Reaching a target volume per atom in KLaSn2O6 (P4/mmm) by adjusting the biaxial strain in the (110) plane

We want to find the biaxial strain in the (110) plane at which KLaSn2O6 (P4/mmm) has a volume per atom of 13.022 Å³, give or take 0.010 Å³. To find it, we run LDA calculations in Quantum ESPRESSO. The available settings are limited to 0, +0.5, +1 and +1.5 %.

We start at +1 % and get 13.180 Å³.

Our current value is too high, and stretching a crystal usually gives it more volume. The search therefore moves to 0 %, which gives 13.020 Å³. The result falls within the tolerance, so the search is finished after two runs.